Tuning the volume per atom of C (diamond) by biaxial strain in the plane normal to [111]

For C (diamond), we search for the biaxial strain in the plane normal to [111] that gives a volume per atom of 5.73 Å³ within 0.01 Å³. The runs use r2SCAN in the unnamed code. Calculations are available only at 0, +0.42, +0.83, +1.25, +1.67, +2.08 and +2.5 %.

We start at +1.67 %. This gives 5.82 Å³.
So far the value is too high. The next setting is +0.83 %, chosen because stretching a crystal usually gives it more volume. It gives 5.73 Å³.
It matches the target of 5.73 Å³ within the tolerance. No further runs are needed.